The question for Sc3AlGaN5 (I4mm) is at which biaxial strain in the (001) plane its density reaches 4.855 g/cm³, within 0.009 g/cm³. We answer it with PBEsol calculations in VASP. The available settings are -1.5, -0.75, 0, +0.75 and +1.5 %, and any answer must come from this list.

A first run at 0 % yields 4.810 g/cm³. Our current value was too low. Physics helps here: stretching a crystal usually lowers its density. That fixes the side of the next setting, −0.75 %, and the run there gave 4.856 g/cm³. The value is within the tolerance, and we stopped the search at this point, after two runs in total. If we interpolate between the runs, the setting for exactly 4.855 g/cm³ comes out near −0.734 %.